### Adjusting the density of Ti (P6/mmm) by varying the strain along [0001] under uniaxial stress

Here the aim is to adjust the strain along [0001] under uniaxial stress until the density of Ti (P6/mmm) comes within 0.01 g/cm³ of 4.69 g/cm³. Each run is a calculation with r2SCAN in the unnamed plane-wave code. The calculations can be carried out only at the following settings: -1.5, -0.75, 0, +0.75 and +1.5 %.

To begin with, we try 0 %, and the result is 4.67 g/cm³. The current value is too low. From physics we expect the following: stretching a crystal usually lowers its density. Following this, we continue with -1.5 % and obtain 4.72 g/cm³. If we draw a straight line through the last two runs, it meets the target at roughly -0.60 %. We therefore take the nearest available setting, -0.75 %, and obtain 4.69 g/cm³. Since this value is close enough to the target of 4.69 g/cm³, the search is complete. It took three runs.